The aim was to find the biaxial strain in the (0001) plane at which the strain normal to the plane of TiSiC2 (P3m1) reached 2.039 %, within 0.200 %. This was determined by calculations with PBE in VASP 6.6.1. At no setting other than -2, -1, +1 and +2 % was a run possible.

The first run, at +2 %, gave -2.407 %. The result up to this point was too low. Because a crystal that is stretched in a plane usually gets thinner across it, the setting was changed to -1 %. This gave 1.083 %. A straight line through the last two runs reached the target at about -1.8 %. The nearest available setting, -2 %, gave 2.090 %. The result lay within the tolerance around the target of 2.039 %, so no further run was made.